This search covers 16 films with (0001) faces. We seek an ionisation energy of 7.5 eV within 0.2 eV. Each candidate is calculated in turn with HSE06@PBE in GPAW 26.7.0. All geometries had been optimized with PBE before this work.

The band gap of the candidates, from earlier calculations, is listed below.

```
candidate         crystal structure                     film  band gap (eV)
SiO2(0001)                   P3_221                   18.4 Å           5.53
Rh4Ir2S9(0001)                    –   8 Å, Ir at the surface           0.54
SrCdPbP2(0001)                    –  15 Å, Pb at the surface           0.83
Si2SeO3(0001)                     –   7 Å, Se at the surface           3.45
Al2Rh4S9(0001)                    –   8 Å, Al at the surface           1.92
In2Rh4S9(0001)                    –   8 Å, In at the surface           2.01
ZnSnO3(0001)                    R-3                    9.5 Å           3.58
MgGeO3(0001)                    R-3                   13.9 Å           5.33
GaInO3(0001)                    R-3                   19.1 Å           3.04
Te(0001)                     P3_121                    6.0 Å           0.67
CaMg2Sb2(0001)                P-3m1                    7.6 Å           2.23
SnO2(0001)                   P3_121                   10.6 Å           3.30
Ge15Sb2N18(0001)                  –   8 Å, Sb at the surface           1.36
SrZnCdP2(0001)                    –  15 Å, Zn at the surface           1.16
SrCd2P2(0001)                 P-3m1                   22.0 Å           1.38
In2O3(0001)                    R-3c                   12.3 Å           2.59
```

Earlier results for films with (0001) faces show that a larger band gap mostly goes with a higher ionisation energy. This guides the choice.

For Ge15Sb2N18(0001), the first candidate, the ionisation energy is 5.7 eV.

Below the target, the search moves to a larger band gap and takes GaInO3(0001) (3.04 eV). This gives 7.4 eV.

This is the crystal sought. In total, two runs were made.